## Searching crystals that contain hafnium for a chosen band gap

So here's the problem: of 11 crystals that contain hafnium, which one has a band gap of 4.0 eV, to within 0.2 eV? We'll compute the band gap one candidate at a time, with r2SCAN in VASP 6.6.1. One thing to keep in mind: the structures were relaxed beforehand with a different method, PBEsol.

Here's the mean atomic mass of each candidate, known before we start.

| candidate | mean atomic mass (u) |
|---|---|
| ZrHf3Se8 (Pmm2) | 104.87 |
| ZrHfGe2O8 (C222) | 45.25 |
| Hf2MnCo (I4mm) | 117.71 |
| LaScHf2O7 (C2) | 59.35 |
| Zr2HfTiSi8 (Amm2) | 52.79 |
| HfTaNi2 (P4/mmm) | 119.21 |
| HfSiO4 (P4/nbm) | 45.10 |
| Hf2TiO6 (P-3m1) | 55.65 |
| Hf2Mo2CN (Cmmm) | 95.82 |
| ZrHf4W3C8 (Cm) | 90.80 |
| HfRuP (P-62m) | 103.51 |

Among crystals that contain hafnium, a higher mean atomic mass has mostly gone with a smaller band gap in earlier results, so we can use the mean atomic mass as a guide.

1. First we calculate HfSiO4. The result is 4.6 eV.
2. The value is above the target, so we move to Zr2HfTiSi8, with its higher mean atomic mass of 52.79 u. It gives 0.0 eV.
3. A straight line through the last two results puts the target at a mean atomic mass of about 46.10 u. Of the crystals left, ZrHfGe2O8 comes nearest with 45.25 u, and it gives 3.7 eV.

We've now done three runs, and it's worth stepping back. The pattern in the results, together with the search rule, points to a mean atomic mass between 45.10 u and 45.25 u. When we check the candidates we haven't run yet, none of them has a value there. So we stop here without a match, and the closest result remains 3.7 eV for ZrHfGe2O8.